The target is an ionisation energy of 5.21 eV, with a tolerance of 0.04 eV, among 13 films that contain cadmium. Each candidate is calculated in turn with LDA in the unnamed plane-wave code.

Listed below is the band gap of the candidates, as found in earlier calculations.

| candidate | crystal structure | film | band gap (eV) |
|---|---|---|---|
| ZnCdTeSe(11-20) | R3m | 8.4 Å | 1.4 |
| Mg2ZnCdO4(11-20) | P3m1 | 8.2 Å | 1.6 |
| Cd2HgSeS2(010) | Cm | 4.1 Å | 1.6 |
| Mg2CdHg2Te3S2(010) | Cm | 8.7 Å | 1.5 |
| ZnCdSe2(11-20) | P3m1 | 4.1 Å | 2.3 |
| CdO(10-10) | wurtzite | 9.3 Å | 0.3 |
| MgCd3O4(10-10) | – | 12 Å, Mg at the surface | 0.6 |
| CdPbTe2(11-20) | R-3m | 4.4 Å | 0.9 |
| MgCdS2(11-20) | P3m1 | 8.1 Å | 2.4 |
| ScInCdO4(11-20) | R3m | 6.8 Å | 1.6 |
| CdSnTe2(11-20) | R-3m | 4.3 Å | 0.7 |
| ZnCd2Te2Se(010) | Imm2 | 10.9 Å | 1.0 |
| Be2Cd2HgTe5(11-20) | R3m | 4.3 Å | 2.1 |

The choice of candidates follows a pattern seen in earlier results for films that contain cadmium: a larger band gap mostly comes with a higher ionisation energy. A first calculation for Cd2HgSeS2(010) yields an ionisation energy of 5.84 eV. With the result too high, CdSnTe2(11-20) follows, having a smaller band gap of 0.7 eV. It gives 5.05 eV. Following a straight line through the previous two results, a band gap of about 0.9 eV should hit the target. The candidate nearest to that is CdPbTe2(11-20) (0.9 eV), giving 5.05 eV. With the result too low, ZnCd2Te2Se(010) follows, having a larger band gap of 1.0 eV. It gives 5.31 eV. Outcome of the search: no match. From the guiding rule and the results so far, the band gap sought is between 0.9 eV and 1.0 eV. Among the candidates that remain untried, none has a value in this range. Of all the computed crystals, ZnCd2Te2Se(010) came closest, at 5.31 eV.